Task: find the pressure at which KLiNb2O6 (R32) has a minimum direct gap of 1.84 eV, give or take 0.01 eV. Each run uses PBE in SIESTA. We can only run the calculations at 0, 3, 6 and 12 GPa.

We start at 6 GPa. The result is 1.97 eV. The value is above the target. To find out which way to move, we add a run at 12 GPa. This gives 2.06 eV. A linear estimate from the last two points puts the target near −2.7 GPa. We run at 0 GPa, the closest setting on offer, and get 1.84 eV. That lies within the tolerance. The search is complete after three runs.